The task is to find the biaxial strain in the (001) plane at which La3Si2N3O4 (Immm) has a minimum direct gap of 1.48 eV, to within 0.01 eV. The minimum direct gap is calculated with revTPSS in VASP. All crystal structures had first been relaxed with PBE, and the calculations start from these. We are restricted to runs at 0, +0.75, +1.5 and +2.25 %.

The first run, at 0 %, gives 1.40 eV. Next comes +1.5 %, which gives 1.55 eV. It is chosen because the first run, made at the extreme setting, gave a value that was too low, so only settings on the opposite side are left to try.

From a straight line through the two latest points, the target should be near +0.80 %. At +0.75 %, the nearest possible setting, we get 1.48 eV. This is within the tolerance of the target, so the search ends here.